**Setting the density of BeSe (zinc blende) by adjusting the strain along [110] under uniaxial stress**

This page records a search for the strain along [110] under uniaxial stress at which the density of BeSe (zinc blende) comes to 4.122 g/cm³, with a tolerance of 0.005 g/cm³. All runs use MACE-MPA-0 in MACE 0.3.16. We can run calculations at -2.4, -1.2, 0, +1.2 and +2.4 % and at no other settings.

At -1.2 %, the first value obtained is 4.136 g/cm³.

So far the result is too high, and we know that stretching a crystal usually lowers its density. That points to 0 % as the next setting. It gives 4.112 g/cm³. The search ends without a match. -1.2 % and 0 % are adjacent settings whose results bracket 4.122 g/cm³, yet both fall outside the tolerance. 0 % comes closest, giving 4.112 g/cm³. Interpolating linearly between them puts the target at roughly -0.5 %.